### Finding the pressure that gives Si5SnC6 (C2) the wanted lattice parameter b

At which pressure does Si5SnC6 (C2) have a lattice parameter b of 4.44 Å? We accept a deviation of 0.01 Å. The calculations use r2SCAN in GPAW. Only the settings 0, 5, 10, 15 and 20 GPa can be used for the runs.

The first run is at 0 GPa. It gives 4.48 Å.

The current value is too high. Because pressure usually shortens the lattice parameters, the next setting is 5 GPa. This run gives 4.44 Å.

This is within the tolerance, so the search ends.